## Screening of point defects in crystals that contain nickel for a target defect formation energy

Among 12 point defects in crystals that contain nickel, a crystal with a defect formation energy of 2.801 eV within 0.090 eV is sought. The candidates are calculated one after another with PBE in the unnamed code. The maximum shift of a host atom of each candidate, known from earlier calculations, is listed in the following table.

```
candidate    crystal structure                                                                 defect  max. shift of a host atom (Å)
NiPd2IrGe2              P2_1/m                      Ir-on-Pd antisite (7-fold site), cell of 24 atoms                            0.1
FeCoNiPt                P4/mmm                                    Ni-on-Pt antisite, cell of 32 atoms                            0.1
MnNi6O8                  Fm-3m                              O vacancy (6-fold site), cell of 29 atoms                            0.1
Co2NiSi6                  Immm                             Si vacancy (4-fold site), cell of 35 atoms                            0.1
TiNi                    P2_1/m  Ti vacancy, −1.5% biaxial strain in the (010) plane, cell of 23 atoms                            0.2
Co2NiS4                 spinel                                           Co vacancy, cell of 27 atoms                            0.1
ZnNiCu2                 P4/mmm                                           Cu vacancy, cell of 31 atoms                            0.1
NiCu5Sn2                  Pmm2                             Cu vacancy (site 2 of 3), cell of 31 atoms                            0.1
NiAu                      R-3m                                           Ni vacancy, cell of 31 atoms                            0.2
Ti2AlNi2P                  R3m                            Ti vacancy (10-fold site), cell of 23 atoms                            0.3
Al6CoNi3Ru2               Cmmm                      Al-on-Ni antisite (8-fold site), cell of 36 atoms                            0.1
Al4Ni3                    C2/m                      Ni-on-Al antisite (site 2 of 2), cell of 35 atoms                            0.2
```

In earlier results for point defects in crystals that contain nickel, crystals with a larger maximum shift of a host atom were mostly found to have a higher defect formation energy, and this was taken into account in choosing the next candidate. For the Ti vacancy in Ti2AlNi2P, the first crystal calculated, the defect formation energy comes out as 3.653 eV. The value is too high, and the Ti vacancy in TiNi, having a smaller maximum shift of a host atom of 0.2 Å, is therefore examined. It gives 2.759 eV. The target of 2.801 eV is reached within the tolerance, and the search was completed after two runs with this crystal.